The transverse speed of sound of crystals of four elements compared with a target value

The task is to find, among 9 crystals of four elements, one with a transverse speed of sound of 2.163 km/s, to within 0.050 km/s. Each candidate is calculated separately with MACE-MPA-0 in MACE 0.3.16. The following table collects the volume per atom of the candidates from earlier calculations.

| candidate | structure | volume per atom (Å³) |
|---|---|---|
| Ba2RuPbO6 | C2/m | 15.284 |
| InNiAuSn | P3m1 | 20.356 |
| ZnCu2SnO4 | P-3m1 | 13.714 |
| Hf4NiPt3Ge4 | R3m | 18.906 |
| NbCr2WN2 | P4/nmm | 10.978 |
| Fe2Ni5Pd4Pt | Pm | 13.189 |
| Na4IrRuO6 | C2 | 11.809 |
| TaReTe2S2 | Imm2 | 23.268 |
| TiCrAlC | P-6m2 | 12.454 |

To choose among the candidates, we use what earlier results for crystals of four elements show: a larger volume per atom mostly comes with a lower transverse speed of sound.

1. First calculated is InNiAuSn, and the result is 1.744 km/s.
2. The result falls short, and the next choice is Hf4NiPt3Ge4, whose volume per atom of 18.906 Å³ is smaller. It yields 2.168 km/s.

This is close enough to 2.163 km/s, so this crystal is the answer to the search.